**Finding the biaxial strain in the (0001) plane that gives NiIBr (R3m) a target band gap**

This search asks at which biaxial strain in the (0001) plane the band gap of NiIBr (R3m) reaches 0.40 eV, within 0.02 eV. PBE+D3(BJ) calculations in VASP answer it. Runs exist only at the following settings: -1.5, 0, +1.5 and +3 %.

The search begins at 0 %, which gives 0.29 eV. That is too low, and one run does not show which way to go, so a second run follows at +1.5 %. It gives 0.40 eV. With this result inside the tolerance, the search is complete.